The aim is to find, among 12 crystals of space group P31m, a crystal with a band gap of 2.345 eV, to within 0.090 eV. Each candidate is calculated in turn with PBEsol in VASP 6.6.1. Each candidate's mean atomic mass is known in advance. The table gives it.

| candidate | mean atomic mass (u) |
|---|---|
| Zn6Te3Se2S | 80 |
| Al2GaIn9N12 | 55 |
| CdHg5Se6 | 132 |
| CdHg5S6 | 109 |
| Mg3Zn2CdSe6 | 66 |
| Cr3Ag2TeSe5S | 77 |
| Al3Ga3Sb2As3P | 66 |
| LuY3Al2O9 | 43 |
| Al2In3BN6 | 41 |
| HfMoC | 95 |
| CdHg5Te6 | 157 |
| Si5SnC6 | 28 |

Earlier results for crystals of space group P31m show that those with a higher mean atomic mass mostly have a smaller band gap. I use this to guide the choice.

Starting with CdHg5S6, I obtain 0.000 eV.

The result is below the target. Next is Al2In3BN6, whose mean atomic mass is lower at 41 u. It gives 0.833 eV.

That is too low, so I turn to a crystal with a lower mean atomic mass: Si5SnC6, at 28 u. It gives 2.296 eV.

This is the crystal I was looking for, so the search ends here.